We want the biaxial strain in the (001) plane at which Si11Ge (P-4m2) has a mean nearest-neighbour distance of 2.397 Å, give or take 0.002 Å. I used PBE in VASP 6.6.1 to find it. At the moment the only settings I can compute are 0, +1.2, +2.4 and +3.6 %.

At +1.2 %, the first result is 2.385 Å.

The current value is too low. The relevant fact here is that stretching a crystal usually moves its atoms apart. Following it, the next setting is +2.4 %. That run gives 2.398 Å. That is within the tolerance, so the search stops here.